## Screening crystals that contain manganese for a target volume per atom

The task here is to pick out, from 15 crystals that contain manganese, one with a volume per atom of 10.304 Å³ to within 0.600 Å³. The volume per atom is calculated one crystal after another, using PBE in VASP.

For reference, the mean atomic mass of each candidate, known beforehand:

```
candidate             mean atomic mass (u)
Li2MgMn3O8 (R-3m)                    23.64
LaPrMn4Si4 (P4/mmm)                  61.19
Mn3Cr3As2 (C2)                       58.83
La10MnGa3 (P6_3/mmc)                118.09
MnN (NiAs type)                      34.47
HfMnNi2O6 (R3)                       44.68
Nd3Mn9Si2Sb3 (P-62m)                 79.33
Mn2HgSn (Pmmm)                      107.29
MnAl4Ru15 (P4/mmm)                   83.95
Mn2W4B (Fd-3m)                      122.29
Dy3Mn2Sn9 (Immm)                    118.98
MnCd2SeS2 (P3m1)                     70.47
DyMn3CoC (P6/mmm)                    66.38
Mn2Pt3C (P4_332)                    117.85
Lu3Mn2C6 (P6_3/m)                    64.26
```

Earlier results for crystals that contain manganese show that those with a higher mean atomic mass mostly have a larger volume per atom as well. That guides which candidate to try.

I started with MnCd2SeS2, which gives a volume per atom of 25.890 Å³. The result is above the target, so the next candidate should have a lower mean atomic mass. MnN has 34.47 u and comes out at 8.422 Å³. A linear estimate from the two most recent results suggests a mean atomic mass of approximately 38.35 u. The nearest remaining candidate is HfMnNi2O6, with 44.68 u, which yields 10.268 Å³. So this crystal is the one, and no further candidates need checking.